At which biaxial strain in the (010) plane does the in-plane stress of WMo3S8 (Pmm2) reach 5.9 GPa, within 0.7 GPa? This is determined by calculations with PBE+D3(BJ) in VASP. No settings other than -2.4, -1.2, +1.2 and +2.4 % were considered in the calculations.

First, a run at -1.2 % is performed, giving -3.7 GPa.
The next run used +1.2 %, which gave 3.3 GPa. This setting was chosen on the side indicated by physics, since more stretching needs more tensile stress and the preceding value was too low.
A straight line through the last two runs reaches the target at about +2.1 %. The nearest available setting is +2.4 %, which gives 6.3 GPa.
This value lies within the tolerance, so the search was concluded after three runs.